I searched 10 crystals of four elements for a band gap of 3.0 eV, with a tolerance of 0.1 eV, calculating one candidate at a time with PBE in GPAW. I took the crystal structures from an earlier relaxation with r2SCAN and did not relax them again. For each candidate I already had the mean atomic mass, shown in this table.

```
candidate           mean atomic mass (u)
Ti3NbSi4Ge4 (C2)                    53.3
Sc2SiGeO7 (Cm)                      27.5
BaCaMg4P4 (P2/m)                    39.9
ZrHfV2Si4 (Pmm2)                    60.5
MgCd2Te2Se (Cm)                     97.2
KScTi2O6 (Pmm2)                     27.6
NbWCN (Pm)                          75.7
RbCuAgBr4 (I-4m2)                   82.4
Cs2AgSbCl6 (Fm-3m)                  70.8
BaSrZrO4 (Cmcm)                     54.3
```

Among crystals of four elements, a higher mean atomic mass has mostly gone with a smaller band gap in earlier results. I relied on that when picking candidates.

1. For Cs2AgSbCl6, my first candidate, the band gap is 1.3 eV.
2. The value is too low, so BaCaMg4P4 is tried next for its lower mean atomic mass of 39.9 u. It gives 1.2 eV.
3. That result for BaCaMg4P4 goes against the trend, so the mean atomic mass alone doesn't decide it. I continued from this point. To bring the value up, Sc2SiGeO7 is chosen for its lower mean atomic mass (27.5 u). Result: 4.4 eV.
4. The straight line through the last two points hits the target around a mean atomic mass of 32.9 u. KScTi2O6 is closest among the rest, with 27.6 u, and gives 3.0 eV.

So this is the crystal I was looking for.